Which of 11 crystals that contain magnesium has a formation energy of −1.4327 eV/atom, within 0.0400 eV/atom? To answer this, the formation energy was calculated for one candidate at a time with PBE+D3(BJ) in ABINIT.

Each candidate's volume per atom has been obtained in earlier calculations. The values are summarised in the following table.

\begin{tabular}{lrr}
\hline
candidate & structure & volume per atom (Å³) \\
\hline
MgCl2 & CdI2 type & 22.17 \\
MgB2Cl8 & P-3m1 & 24.73 \\
MgB2I8 & P-3m1 & 39.20 \\
MgBr2 & CdI2 type & 26.42 \\
Mg4I7Br & P3m1 & 32.82 \\
MgTe & rock salt & 25.38 \\
Mg4I5Br3 & Cm & 31.23 \\
MgI2 & CdI2 type & 33.51 \\
MgSnO2 & P4mm & 17.19 \\
MgB2Br8 & P-3m1 & 30.23 \\
Mg4I3Br5 & Cm & 29.48 \\
\hline
\end{tabular}

Since, for crystals that contain magnesium, a larger volume per atom has mostly been found together with a higher formation energy, this trend served as a guide for the choice.

For Mg4I3Br5, the first candidate, the result is −1.5958 eV/atom.

Since the value is below the target, the next choice is Mg4I5Br3, whose volume per atom is larger at 31.23 Å³. The result is −1.5095 eV/atom.

Joining the last two results by a straight line gives an estimated volume per atom of about 32.79 Å³, and Mg4I7Br, with 32.82 Å³, is the closest candidate left. Its result is −1.4306 eV/atom.

Because this result lies within the tolerance, this crystal is the one sought, identified after three runs.